Finding a wanted effective hole mass among crystals that contain carbon

This section searches 12 crystals that contain carbon for a crystal with an effective hole mass of 0.97 mₑ, allowing a deviation of 0.10 mₑ. Calculations with mBJ in VASP are carried out for one candidate after another. All structures had first been relaxed using r2SCAN, and these calculations start from the relaxed geometries.

For each candidate, the band gap has already been calculated. These values are given in the table that follows.

```
candidate	band gap (eV)
CaZnC2O6 (R-3)	6.61
Si4SnC5 (R3m)	1.56
Y2H2C (I-4m2)	1.12
SiCO4 (I4_1md)	6.67
ZrSiC2 (R3m)	1.54
LiBC (P6_3/mmc)	1.66
Si2CO6 (C2)	8.76
ZnSe3C (R-3c)	0.68
NaLiB2C2 (P-6m2)	2.00
Si7GeC8 (F-43m)	2.36
CaCd3C4O12 (P-1)	5.90
Sc2H2C (I-4m2)	1.40
```

For crystals that contain carbon, earlier results show a general trend: where the band gap is larger, the effective hole mass is mostly larger. This trend guides the choice.

For the first candidate, NaLiB2C2, the calculated effective hole mass is 1.48 mₑ. Because the last result is too high, the search moves to a crystal with a smaller band gap, namely ZnSe3C (0.68 eV). The result is 0.58 mₑ. A straight line fitted to the previous two results reaches the target at a band gap of about 1.25 eV. Of those not yet calculated, Y2H2C (1.12 eV) comes nearest and yields 0.50 mₑ. The result for Y2H2C moved away from the target, against the rule of thumb, so the band gap is not the only factor that matters. The search continues. Because the last result is too low, the search moves to a crystal with a larger band gap, namely LiBC (1.66 eV). The result is 0.93 mₑ. This crystal meets the target of 0.97 mₑ within the tolerance, and the search ends after four runs.